This page records a search among 9 crystals that contain silicon for a mean nearest-neighbour distance of 2.617 Å (tolerance 0.030 Å). Calculations were done one by one with MACE-MPA-0 in MACE 0.3.16. I had the mean atomic mass for every candidate beforehand. Here it is:

```
candidate,structure,mean atomic mass (u)
ZrReSi,P-62m,102
PdSiGe,P4/nmm,69
Si2CO6,C222,18
MgCu2SiSe4,P-3m1,62
Y5Si3C,P6_3/mcm,60
CoNiSiGe,P2_1,55
SiGeSn2O8,Pmmn,39
Ti2Ta2Si3Ge,Pmm2,77
Li3Si2,P4/mbm,15
```

I chose the next candidate using a trend from earlier results for crystals that contain silicon: where the mean atomic mass is higher, the mean nearest-neighbour distance is mostly larger as well. The first candidate is PdSiGe, and its mean nearest-neighbour distance comes out as 2.566 Å. To bring the value up I chose Ti2Ta2Si3Ge, with a higher mean atomic mass (77 u). It gives 2.544 Å. The result for Ti2Ta2Si3Ge moved away from the target, against the rule of thumb, so mean atomic mass is not all that counts. I continued the search. Since the result is below the target, I picked ZrReSi, with a higher mean atomic mass of 102 u. Its result is 2.600 Å. That matches the target of 2.617 Å within the tolerance, so this crystal is the one, found after three runs.